We want the biaxial strain in the (001) plane at which the density of NbWO4 (Cmmm) comes to 8.238 g/cm³, give or take 0.010 g/cm³, and we are finding it with AM05 in SIESTA. For now, the set of settings we can run is limited to -0.8, 0, +0.8 and +1.6 %.

First up is the run at 0 %, which gives 8.315 g/cm³. So far the result is too high. Since stretching a crystal usually lowers its density, we moved to +0.8 % next, and that gave 8.232 g/cm³. This is close enough to the target of 8.238 g/cm³, and we stop after two runs.